Task: find the share of Si replaced by Ge at which the heat capacity at 300 K of HfSiS (P4/nmm) reaches 23.3 J/(K·mol of atoms) within 0.1 J/(K·mol of atoms), using PET-OMAD-S calculations in UPET. Only the settings 0, 25, 50, 75 and 100 % are available for runs.

The first run, at 0 %, gives 22.3 J/(K·mol of atoms).

With the extreme setting the value is too low, which leaves settings on one side only. 25 % comes next and gives 22.6 J/(K·mol of atoms).

A linear estimate puts the target at about 83 %, so 75 % is next and gives 23.1 J/(K·mol of atoms).

Drawing a straight line through the last two results gives roughly 95 %. The closest setting, 100 %, yields 23.4 J/(K·mol of atoms).

This matches 23.3 J/(K·mol of atoms) within the tolerance. The search ends after four runs.